I search for the pressure that gives KI (rock salt) a shortest interatomic distance of 3.56 Å, within 0.01 Å. The runs use PBE in the unnamed code. I can run the calculations at -1, 0, 0.3, 0.7, 1.5, 3, 5, 7.5 and 10 GPa and at no other settings.

The first run, at 3 GPa, gives 3.38 Å. So far the value comes out too low. I choose 0.3 GPa next because pressure usually brings the atoms closer together, and it gives 3.56 Å. That is within the tolerance, and the search stops here.